To find which of 14 crystals of space group Cmc2_1 reaches a Young's modulus of 151.4 GPa within 10.0 GPa, the candidates are calculated one after another with the unnamed plane-wave code at the PBEsol level. For each of the candidates, the mean nearest-neighbour distance has already been calculated in earlier work, and these values are collected in the table below.

```
candidate  mean nearest-neighbour distance (Å)
Ag2SiSe3                                  2.37
AlGa2N3                                   1.91
Ag2SiTe3                                  2.58
MnTe                                      2.65
SrZnF4                                    2.07
Ge2As2O                                   2.07
Hf2N2O                                    1.97
In3As2P                                   2.58
MoP2                                      2.26
AlB2N3                                    1.61
Ag2SnSeS2                                 2.46
B3As2N                                    1.74
Ag2SnTe3                                  2.74
Ag2GeTe3                                  2.64
```

Earlier results for crystals of space group Cmc2_1 point to a common trend: where the mean nearest-neighbour distance is larger, the Young's modulus is mostly lower. This relation guided the choice of candidates.

Calculated first, Ag2SnTe3 has a Young's modulus of 35.0 GPa.

Because the last value is too low, Ag2SnSeS2 is chosen next for its smaller mean nearest-neighbour distance of 2.46 Å, yielding 37.6 GPa.

Too low a result leads next to MoP2, whose mean nearest-neighbour distance of 2.26 Å is smaller, and the calculation gives 329.5 GPa.

A straight line through the last two results puts the target at a mean nearest-neighbour distance of about 2.38 Å. Of the remaining candidates, Ag2SiSe3 comes nearest with 2.37 Å, and it gives 40.5 GPa.

In this case the search was unsuccessful. Its guiding rule and the data gathered indicate that the wanted crystal would have a mean nearest-neighbour distance between 2.26 Å and 2.37 Å. Because no untested candidate lies within that interval, the search stopped at this point, with Ag2SiSe3's value of 40.5 GPa as the nearest result.